The aim is to find the pressure at which WSi2 (I4/mmm) has a mean nearest-neighbour distance of 2.5835 Å (within 0.0030 Å), using optB88-vdW calculations carried out with SIESTA 5.4.2. Runs are restricted to 0, 5, 10, 15 and 20 GPa.

At 0 GPa, the initial value is 2.6243 Å. The value obtained so far is too high. Since pressure usually brings the atoms closer together, the next run uses 10 GPa, which gives 2.5965 Å. Next, 15 GPa is chosen as the available setting nearest to 14.7 GPa, where a straight line through the last two results meets the target. It gives 2.5846 Å. With this value inside the tolerance, the search is complete.

All runs described above are listed below in the order in which they were made.

```
pressure (GPa)  mean nearest-neighbour distance (Å)
0                                            2.6243
10                                           2.5965
15                                           2.5846
```